Calculations with PBEsol in VASP are used to find out which strain along [0001] under uniaxial stress brings the uniaxial stress of Co2NiCu2 (P3m1) to −4.837 GPa, to within 0.500 GPa. It should be kept in mind that runs are possible only at -1.5, -0.75, +0.75 and +1.5 %.

The first run, at −0.75 %, gives −2.402 GPa. Because more stretching needs more tensile stress, and the value at this point is too high, it makes sense to move to −1.5 %. This run gave −4.889 GPa. The result is within the tolerance, so the search is complete after two runs. If the runs are interpolated, the setting for exactly −4.837 GPa comes out as about −1.484 %.